**Finding a crystal with a required longitudinal speed of sound among crystals that contain selenium**

We wish to identify which of 12 crystals that contain selenium comes within 0.060 km/s of a longitudinal speed of sound of 4.213 km/s. Each candidate is calculated separately in UPET with PET-MAD-S 1.6.

Before we begin, we collect the known values of mean atomic mass for all candidates in a table.

| candidate | structure | mean atomic mass (u) |
|---|---|---|
| Zn3CdTeSeS2 | Cm | 72.41 |
| Cd4HgTe4Se | P1 | 123.96 |
| HgCdSe2 | R3m | 117.74 |
| ZnHgTeSe | P3m1 | 118.14 |
| InCuSe2 | P-4m2 | 84.08 |
| MgHgTeSe | R3m | 107.87 |
| Zn5TeSe2S2 | I-4m2 | 67.66 |
| Ge2Sn2Se3S | R-3m | 81.46 |
| Zn6TeSe3S2 | Pm | 68.41 |
| Hg4TeSe2S | P3m1 | 140.00 |
| Zn7Se3S4 | R3m | 58.77 |
| Na3Ag5Se4 | P-43m | 77.02 |

For crystals that contain selenium, earlier results suggest a simple rule: where the mean atomic mass is higher, the longitudinal speed of sound is mostly lower. We let this rule guide the search.

A first calculation is made for ZnHgTeSe. The result is 3.287 km/s.

This is too low, so we next choose a crystal with a lower mean atomic mass: Ge2Sn2Se3S, whose mean atomic mass is 81.46 u. It gives 4.162 km/s.

This is the crystal we were looking for, and the search ends here after two runs.